This page records a search for the strain along [001] under uniaxial stress that brings the volume per atom of Th2CeO6 (Immm) to 14.46 Å³ (tolerance 0.01 Å³), using MACE-MPA-0 as implemented in MACE. The setting may take the values -1.6, -0.8, 0, +0.8 and +1.6 % and no others.

A first calculation at 0 % gives a value of 14.38 Å³.

So far the value is too low. It is known that stretching a crystal usually gives it more volume. The search therefore continues with +1.6 %, and the result is 14.46 Å³.

This value meets the target within the tolerance, and the search is therefore complete.